# Crystals that contain antimony: screening by Fermi velocity

This record asks which of 13 crystals that contain antimony has a Fermi velocity of 4.3 ×10⁵ m/s, to within 0.3 ×10⁵ m/s. The Fermi velocity is calculated for one candidate at a time with LDA (VWN) in FLEUR. All structures were relaxed with PBEsol in an earlier step, and were not relaxed again for these calculations. For reference, the mean atomic mass of every candidate is given below.

```
candidate     structure  mean atomic mass (u)
GaSbAs2             R3m                    85
SnSb               I4mm                   120
MnNi2Sb         Heusler                    74
SbTe           P6_3/mmc                   125
GaBiSbP            Pmm2                   108
SbTe          NiAs type                   125
HfNi2Sb         Heusler                   104
Cu2SnSb           P-6m2                    92
SnSb          rock salt                   120
CdAgSb     half-Heusler                   114
CdAuSb     half-Heusler                   144
MoSb            WC type                   109
FeNi2Sb         Heusler                    74
```

The choice was guided by earlier results for crystals that contain antimony: where the mean atomic mass is higher, the Fermi velocity is mostly higher as well.

SbTe (P6_3/mmc) is calculated first and gives 5.1 ×10⁵ m/s.

The value is above the target, so SnSb (rock salt) is chosen for its lower mean atomic mass of 120 u. Its result is 13.5 ×10⁵ m/s.

SnSb (rock salt) did not follow the expected tendency and moved away from the target, so mean atomic mass is only a partial guide. Further candidates follow. With the result too high, the next choice is MnNi2Sb, which has a lower mean atomic mass (74 u). The calculation gives 4.5 ×10⁵ m/s.

That matches 4.3 ×10⁵ m/s closely enough, so the search stops after three runs.